We want to find the pressure at which Y2ScInN4 (R3m) has a lattice parameter c of 31.4188 Å, to within 0.0400 Å. The calculations use PBEsol in VASP. Keep in mind that the runs are limited to 0, 4, 8 and 16 GPa.

A first run at 0 GPa comes out at 32.2326 Å.

So far the result is too high. We know that pressure usually shortens the lattice parameters. That points us to 8 GPa, and this run gives 31.7792 Å.

Drawing a straight line through the last two results, we expect the target at about 14.4 GPa. At 16 GPa, the nearest setting we can use, the result is 31.3941 Å.

This lands close enough to 31.4188 Å, and we stop.